Among 14 films that contain gallium, we seek one with a minimum direct gap of 1.162 eV, allowing a deviation of 0.060 eV. Each candidate is calculated separately with PBE, using VASP.

The table below shows the mean nearest-neighbour distance of every candidate, as known from earlier calculations.

| candidate | crystal structure | film | mean nearest-neighbour distance (Å) |
|---|---|---|---|
| GaInP2(100) | Pmn2_1 | 4.0 Å | 2.3642 |
| Ga2In3As5(100) | I-4m2 | 6.4 Å | 2.5832 |
| Al4GaP5(11-20) | R3m | 3.9 Å | 2.3018 |
| AlGa4As5(11-20) | R3m | 6.1 Å | 2.4753 |
| AlGaInN3(11-20) | P3m1 | 9.9 Å | 1.9292 |
| Al3Ga2As2P3(11-20) | R3m | 7.9 Å | 2.3843 |
| Al3Ga2AsP4(11-20) | R3m | 7.9 Å | 2.3624 |
| GaAlP2(11-20) | R3m | 7.8 Å | 2.3517 |
| Ga3As2P(010) | Imm2 | 12.0 Å | 2.4131 |
| Al5Ga5In5As9P6(010) | – | 10 Å, P at the surface | 2.4636 |
| Al2Ga2SiO8(001) | C2/m | 7.5 Å | 1.8138 |
| Ga6AsP5(100) | C2 | 11.8 Å | 2.3727 |
| GaIn2SbAs2(11-20) | P3m1 | 4.4 Å | 2.5766 |
| Al3Ga2As5(100) | Imm2 | 6.1 Å | 2.4701 |

In earlier results for films that contain gallium, a smaller minimum direct gap mostly appears together with a larger mean nearest-neighbour distance, and the search used this relation to decide which candidates to calculate. The search begins with Al5Ga5In5As9P6(010), and the calculation gives 0.949 eV. The result is too low. A crystal with a smaller mean nearest-neighbour distance is chosen next, namely Ga6AsP5(100), with 2.3727 Å, and the calculation gives 1.117 eV. That result matches the target of 1.162 eV, so this crystal is the one that was sought.